We need the thickness of a film with (110) faces that brings the minimum direct gap of Mg3BN3 (P4/mmm) to 1.4 eV, within 0.1 eV. Runs are made with PBEsol in SIESTA 5.4.2. All geometries come from a prior relaxation with HSE06. We can run at 4.4, 6.5, 8.7 and 10.9 Å and at no other setting.

Run 1 at 8.7 Å gives 1.1 eV. That is too low. One run does not show which way to go, so a second run is made at 4.4 Å. It gives 1.5 eV. The target was 1.4 eV. This result is within the tolerance, so the search stops.